### Pressure and the lattice parameter a of K2Sr8Si3S5 (Fmm2)

This section determines the pressure at which the lattice parameter a of K2Sr8Si3S5 (Fmm2) reaches 12.15 Å, within 0.01 Å, using PBE calculations in VASP. Calculations are available only at the settings 0, 0.5, 1 and 1.5 GPa.

The search begins at 1.5 GPa, where the result is 12.04 Å.
Physical reasoning fixes the next step. The present value is too low, and pressure usually shortens the lattice parameters, so the search continues with 1 GPa, giving 12.09 Å.
A straight line through the last two runs reaches the target at about 0.40 GPa. The nearest available setting is 0.5 GPa, which gives 12.14 Å.
The result therefore matches the target of 12.15 Å within the tolerance, and no further runs are needed.

The table below collects the runs described above in chronological order.

```
pressure (GPa)  a (Å)
1.5             12.04
1               12.09
0.5             12.14
```